Finding a target minimum direct gap among crystals of space group I4/mcm

Which of 8 crystals of space group I4/mcm has a minimum direct gap of 0.682 eV, within 0.100 eV? We calculate the minimum direct gap for one candidate at a time, with LDA in SIESTA. The atomic positions and cells had been relaxed with PBEsol before these runs.

Each candidate's mean atomic mass is known in advance. It is listed below.

\begin{tabular}{lr}
\hline
candidate & mean atomic mass (u) \\
\hline
Cs3ZnCl5 & 71.3 \\
CsHF2 & 43.0 \\
K3ZnCl5 & 40.0 \\
ZnTl3Cl5 & 95.1 \\
Rb3ZnCl5 & 55.4 \\
ZrPb3O5 & 88.1 \\
Na3ZnCl5 & 34.6 \\
Ba4NaBi3O & 135.0 \\
\hline
\end{tabular}

We choose the next candidate with a rule from earlier results. For crystals of space group I4/mcm, the minimum direct gap is mostly smaller when the mean atomic mass is higher. We begin with ZrPb3O5 and obtain 1.647 eV. This lies above the target. So we move to a higher mean atomic mass. ZnTl3Cl5 has 95.1 u and gives 3.062 eV. Against the rule of thumb, ZnTl3Cl5 takes us away from the target. The mean atomic mass is not the only factor. The search continues. Being too high, the result pointed to a higher mean atomic mass. Ba4NaBi3O (135.0 u) was calculated next and gave 0.653 eV. With this crystal the search is complete.